Among 11 crystals of space group Pm, we want one with a formation energy of -0.17 eV/atom, accepting a deviation of up to 0.04 eV/atom. The candidates are run one by one with rev-vdW-DF2 in VASP 6.6.1.

For each candidate, the mean nearest-neighbour distance is known from previous calculations, as listed below.

| candidate | mean nearest-neighbour distance (Å) |
|---|---|
| SnSeS | 2.6494 |
| Ti2W2Te6SeS | 2.6149 |
| WMo3Te5Se3 | 2.6226 |
| Ge5Sn3Se5S3 | 2.5827 |
| AlB5N6 | 1.4684 |
| Cd2Sn2Se3S | 2.8138 |
| SnPb7Se6S2 | 2.9907 |
| TaMoS4 | 2.4310 |
| W4As4I3Br | 2.6387 |
| SiAs2TeO8 | 1.7448 |
| Ge2Bi3SbTe8 | 3.0219 |

We let earlier results guide the search. For crystals of space group Pm, those with a larger mean nearest-neighbour distance have mostly shown a higher formation energy.

1. The search begins with Ti2W2Te6SeS, with a formation energy of -0.46 eV/atom.
2. That is too low, so the next candidate should have a larger mean nearest-neighbour distance. We chose SnPb7Se6S2, whose mean nearest-neighbour distance is 2.9907 Å, and it gives -0.57 eV/atom.
3. For SnPb7Se6S2 the value went the wrong way, which shows that the mean nearest-neighbour distance alone does not decide the outcome. Since the value is too low, we picked Ge2Bi3SbTe8, which has a larger mean nearest-neighbour distance of 3.0219 Å. The result is -0.17 eV/atom.

With this value inside the tolerance, the search is complete and this crystal is the answer.